The question is which of 11 films that contain gallium comes within 0.070 eV of a minimum direct gap of 0.874 eV. Calculations with PBE in VASP check one candidate at a time. Earlier calculations supply the mean nearest-neighbour distances listed here for all candidates.

| candidate | crystal structure | film | mean nearest-neighbour distance (Å) |
|---|---|---|---|
| GaInAs2(11-20) | P3m1 | 4.2 Å | 2.4834 |
| AlGaPN(11-20) | P3m1 | 3.5 Å | 1.9324 |
| GaInO3(100) | C2/m | 12.9 Å | 1.9300 |
| Al3Ga2As2P3(100) | Imm2 | 5.9 Å | 2.3833 |
| Al3GaSb2P2(11-20) | R3m | 8.3 Å | 2.4769 |
| Ga2In3As5(010) | Cm | 6.4 Å | 2.5429 |
| Li2AlGaO4(010) | C2/m | 7.2 Å | 1.9066 |
| GaInS3(10-10) | R32 | 7.4 Å | 2.3804 |
| GaInP2(11-20) | R3m | 8.1 Å | 2.4114 |
| Ga3SbAsP(100) | Imm2 | 4.1 Å | 2.4119 |
| Ga5SbAs2P2(11-20) | R3m | 6.1 Å | 2.4348 |

Among films that contain gallium, earlier results show that a larger mean nearest-neighbour distance mostly goes with a smaller minimum direct gap. This guides the choice. The first candidate is Ga5SbAs2P2(11-20), with a minimum direct gap of 0.418 eV. The result stays under the target. The next candidate, GaInS3(10-10), has a smaller mean nearest-neighbour distance (2.3804 Å) and gives 1.355 eV. By a straight line through the last two results, the target lies near a mean nearest-neighbour distance of 2.4083 Å. Closest among those left is GaInP2(11-20) with 2.4114 Å, and it gives 1.483 eV. Against the rule of thumb, GaInP2(11-20) lands further from the target. The mean nearest-neighbour distance is clearly not the only factor. Since the value is too high, we choose Ga3SbAsP(100), whose mean nearest-neighbour distance is larger at 2.4119 Å. Its result is 0.846 eV. This crystal is the one the search looks for, and the search ends after four runs.